Finding the strain along [110] under uniaxial stress at which BaSnO3 (cubic perovskite) reaches the wanted band gap

The task was to find, by calculation with PBEsol in VASP, the strain along [110] under uniaxial stress at which BaSnO3 (cubic perovskite) has a band gap of 0.87 eV within 0.01 eV. Keep in mind that we can run it at -1.5, -0.75, 0, +0.75 and +1.5 %, and at no other setting.

The first run was at 0 %, with a result of 0.80 eV. That is too low, and from one run alone it isn't clear which way to go, so the second run was at +0.75 %. It gave 0.74 eV. A straight line through the last two runs reaches the target at about −0.87 %. The nearest setting available is −0.75 %, which gave 0.84 eV. Drawing a straight line through the last two results puts the target at roughly −1.20 %. The closest setting I could use was −1.5 %, and it gave 0.88 eV. That meets the target within the tolerance, so there was no need to go further. In all, the search used four runs.

The table below lists every run from the steps above, in the order they were done.

| strain (%) | band gap (eV) |
|---|---|
| 0 | 0.80 |
| 0.75 | 0.74 |
| −0.75 | 0.84 |
| −1.5 | 0.88 |